Screening lead-doped crystals for a target substitution energy

PBE calculations in VASP 6.6.1, one candidate at a time, are used to find which of 13 lead-doped crystals reaches a substitution energy of 6.95 eV within 0.30 eV.

The distance to the site's neighbours of each candidate is known from earlier calculations, as listed below.

```
candidate   crystal structure                                                                defect  mean distance to neighbours (Å)
AlN                  wurtzite  Pb-doped, −1.5% biaxial strain in the (0001) plane, cell of 36 atoms                             2.23
AlGaIn2O6                  R3                                            Pb-doped, cell of 40 atoms                             2.30
MnPtSb           half-Heusler                                            Pb-doped, cell of 24 atoms                             2.78
HfTi2CN2               I4/mmm                                            Pb-doped, cell of 30 atoms                             2.41
AlFeBi2O6                  R3                                            Pb-doped, cell of 30 atoms                             2.57
KSrVO4                   Pnma                                            Pb-doped, cell of 28 atoms                             2.66
GaInAs2                   R3m                                            Pb-doped, cell of 28 atoms                             2.83
InBN2                   P-4m2                                            Pb-doped, cell of 32 atoms                             2.26
Li2PtSb                 F-43m                                            Pb-doped, cell of 32 atoms                             2.82
Mg2CuAgAs2              P-4m2                                            Pb-doped, cell of 24 atoms                             2.92
InAuTeSe                  R3m                                            Pb-doped, cell of 28 atoms                             3.07
Al3Ga2InN6                 Cm                                            Pb-doped, cell of 24 atoms                             2.23
SiSnC2                    R3m                                            Pb-doped, cell of 28 atoms                             2.31
```

Among lead-doped crystals, a larger distance to the site's neighbours has mostly gone with a lower substitution energy in earlier results, and this guides the search. The calculation begins with Pb-doped KSrVO4 and yields 4.22 eV. The value is too low. Pb-doped SiSnC2, with a smaller distance to the site's neighbours (2.31 Å), gives 2.66 eV. Against the rule of thumb, the value for Pb-doped SiSnC2 moved away from the target. The distance to the site's neighbours is therefore only a partial guide, and the search proceeds. To raise the result, the next candidate has a smaller distance to the site's neighbours: Pb-doped AlN at 2.23 Å, yielding 7.11 eV. This crystal fulfils the requirement, and the search is complete after three runs.